Search over 11 crystals that contain aluminium for a formation energy of 0.3575 eV/atom within 0.0500 eV/atom. Method: PBE in the unnamed code, one candidate per run.

Earlier calculations give the volume per atom of each candidate:

| candidate | structure | volume per atom (Å³) |
|---|---|---|
| AlInB2Sb4 | P-4m2 | 25.208 |
| Al3Ga3As4P2 | Cm | 22.642 |
| NbAl2Mo3N6 | P3m1 | 9.632 |
| TiNb2Al8 | C2/m | 16.201 |
| AlGaAsP | I2_12_12_1 | 22.182 |
| Al2NiCu5 | Pn-3m | 12.316 |
| AlIn3B2P6 | Cm | 20.009 |
| ScAlSi | P-6m2 | 17.882 |
| Sr4TaAlO8 | C2/m | 13.997 |
| Sc3AlGaN5 | Cmcm | 10.686 |
| YAl2N3 | Cmcm | 11.028 |

Earlier results for crystals that contain aluminium show that those with a larger volume per atom mostly have a higher formation energy. This guides the choice. Al3Ga3As4P2 comes first and yields -0.4514 eV/atom. The result is too low. AlInB2Sb4, with the larger volume per atom of 25.208 Å³, follows and gives 0.3359 eV/atom. This is the crystal sought. The search took two runs.